On the surface energy of films with (110) faces and the search for a target value

The aim is to find, among 12 films with (110) faces, a crystal whose surface energy equals 0.7 J/m² to within 0.1 J/m². Candidates are evaluated successively by LDA calculations with the unnamed plane-wave code. Previously calculated values of the mean nearest-neighbour distance are available for all candidates and are reported in the table that follows.

```
candidate     crystal structure    film  mean nearest-neighbour distance (Å)
NiPtSi2(110)             Pmc2_1   8.8 Å                                 2.28
RuSi(110)             CsCl type   8.2 Å                                 2.45
Fe3CoB2(110)               Fmm2   3.5 Å                                 1.96
InSb(110)           zinc blende   4.6 Å                                 2.75
Li2SiO3(110)             Cmc2_1   9.2 Å                                 1.67
TiAg(110)                P4/nmm   8.0 Å                                 2.74
Pt2SiGe(110)             Pmc2_1   9.3 Å                                 2.42
AlN(110)            zinc blende   9.2 Å                                 1.83
PbS(110)              rock salt   6.3 Å                                 2.84
Al2CoNi(110)             P4/mmm   7.9 Å                                 2.39
Ti2Ag(110)               I4/mmm  16.1 Å                                 2.74
GaSb(110)           zinc blende   8.6 Å                                 2.61
```

Among films with (110) faces, previous calculations indicate that a larger mean nearest-neighbour distance generally accompanies a lower surface energy, and the selection is made accordingly.

The first candidate is Li2SiO3(110), with a calculated surface energy of 1.8 J/m². The result being too high, the search proceeds to NiPtSi2(110), whose mean nearest-neighbour distance of 2.28 Å is larger. It returns 1.7 J/m². This result is too high, so a crystal with a larger mean nearest-neighbour distance is chosen next: TiAg(110), with a mean nearest-neighbour distance of 2.74 Å. It gives 2.0 J/m². The result for TiAg(110) moved away from the target, contrary to the rule of thumb, indicating that the mean nearest-neighbour distance is not the only factor. The search continues. With the result too high, PbS(110) is selected for its larger mean nearest-neighbour distance (2.84 Å). Its calculated value is 0.7 J/m². This identifies the crystal sought, and no further candidates need to be examined.